I searched for the share of Nb replaced by Ta at which the calculated Young's modulus of NbN (I4_1md) equals 375 GPa within 1 GPa. All runs used SevenNet-0 in SevenNet 0.13.0. I could run the calculations only at the following settings: 0, 25, 50, 75 and 100 %.

The first run, at 75 %, gave 385 GPa. The result lay above the target, and with only one run the direction was unclear. A run at 100 % gave 388 GPa. The change went the wrong way. A run at 50 %, in the opposite direction, gave 383 GPa. The last step went the right way but not far enough, so I continued to 25 %, which gave 379 GPa. The change was in the right direction but too small. A run at 0 % gave 375 GPa. This falls within the tolerance, and the search was complete.

All of the calculations discussed above are summarised in the following table in order of execution.

| share replaced (%) | Young's modulus (GPa) |
|---|---|
| 75 | 385 |
| 100 | 388 |
| 50 | 383 |
| 25 | 379 |
| 0 | 375 |